A search of crystals that contain niobium for a given formation energy

Task: find which of 17 crystals that contain niobium has a formation energy of -0.48 eV/atom, within 0.06 eV/atom. Formation energy is calculated one candidate at a time with r2SCAN in VASP. Earlier calculations give the volume per atom for each candidate:

```
candidate   structure  volume per atom (Å³)
Hf2NbMoN4       P-6m2                10.902
YNbNi2Sn2         R3m                19.483
ZrTa2NbSi8       Amm2                15.340
TaNbVC3          C2/m                10.498
TaNb5C6         P-62m                11.199
NbWMoSi6         Imm2                13.785
NbVSe4         P2_1/c                21.335
HfNbRe2          C2/m                16.623
NbW4Mo2            Cm                16.120
TaNb2VC2           Cm                13.285
NbGe        rock salt                18.168
TaNb2AlW4      P4/mmm                16.604
TiNbVN3          P3m1                 9.638
Nb2SiN         P4/mmm                13.888
NbSnPb2O6        I4/m                13.635
Nb2SiC           R-3m                14.188
Ta2NbP3           P-6                17.916
```

For crystals that contain niobium, earlier results link a larger volume per atom to a higher formation energy in most cases. This trend guides which candidate comes next.

Starting with TaNb5C6, the calculated formation energy is -0.60 eV/atom. The result is below target. Next is TaNb2VC2, with a larger volume per atom of 13.285 Å³, giving -0.60 eV/atom. The value is too low. Nb2SiC, whose volume per atom is larger at 14.188 Å³, gives -0.46 eV/atom. That meets the target within the tolerance. This crystal is the one sought, and the search ends here.